Here the strain along [111] under uniaxial stress is varied until the volume per atom of GaAs (zinc blende) comes to 22.98 Å³, allowing 0.03 Å³ either way. Each run is an r2SCAN calculation in GPAW. Runs can be set up at -1, 0, +1 and +2 %, but not at any setting other than these.

A first run at 0 % comes out at 22.89 Å³.

So far the result is too low, and because stretching a crystal usually gives it more volume, the search moves to +1 %. That run gives 23.04 Å³. The search ends without a match. Settings 0 % and +1 % are neighbours, and their results bracket 22.98 Å³, yet both fall outside the tolerance. Of the two, +1 % comes closest at 23.04 Å³. Interpolating linearly between them puts the target at roughly +0.6 %.